Question: which of 9 crystals of two elements has a transverse speed of sound of 1.951 km/s, within 0.060 km/s? The transverse speed of sound is calculated one candidate at a time with PBEsol in VASP. Known volumes per atom of the candidates, from earlier calculations:

| candidate | structure | volume per atom (Å³) |
|---|---|---|
| Na2Te | antifluorite | 31.6 |
| MgZr3 | Cu3Au type | 21.6 |
| CoBi | NiAs type | 18.0 |
| Ca3Pb | Cu3Au type | 31.2 |
| Pd3Ru | Cu3Au type | 14.2 |
| BeRh | CsCl type | 10.4 |
| ZrCr2 | cubic Laves | 14.6 |
| Ru3W | Pmmm | 14.0 |
| ZnAg | P4/mmm | 15.2 |

Earlier results for crystals of two elements show that those with a larger volume per atom mostly have a lower transverse speed of sound. This guides the choice of the next candidate. Starting with MgZr3: 2.767 km/s. The result is too high. Moving to a larger volume per atom, Ca3Pb at 31.2 Å³ gives 2.422 km/s. Above target. Next is Na2Te, with a larger volume per atom of 31.6 Å³: 1.956 km/s. The result is close enough to 1.951 km/s, and the search ends with this crystal.